Calculations with PBE+D3(BJ) in the unnamed code, one candidate at a time, should find which of 12 crystals of three elements has a maximum zone-centre phonon frequency without LO shift of 1006.0 cm⁻¹ within 30.0 cm⁻¹.

We know the volume per atom of each candidate from earlier calculations, and the table shows these values.

| candidate | volume per atom (Å³) |
|---|---|
| CdH2O2 (P-3m1) | 10.01 |
| Hf2CS2 (I4/mmm) | 19.78 |
| SiSeS (P3m1) | 19.30 |
| ZnCdCl4 (C2/m) | 23.23 |
| TiNbS4 (P-6m2) | 18.52 |
| NbPBr (P-6m2) | 19.36 |
| CrTeO6 (Pm) | 14.47 |
| Ti2CS2 (I4/mmm) | 16.60 |
| In2SeS (P3m1) | 27.93 |
| WMoSe4 (Pmma) | 19.80 |
| VSnS4 (P-3m1) | 19.65 |
| CaHBr (P4/nmm) | 18.96 |

The choice follows a trend from earlier results for crystals of three elements: those with a larger volume per atom mostly have a lower maximum zone-centre phonon frequency without LO shift. We begin with SiSeS and obtain 516.4 cm⁻¹. This is too low, so the next candidate has a smaller volume per atom: Ti2CS2, with 16.60 Å³. It gives 584.0 cm⁻¹. Since the value is too low, we choose CrTeO6, with a smaller volume per atom of 14.47 Å³. The calculation gives 1033.5 cm⁻¹. So the search ends here, with the crystal it looks for.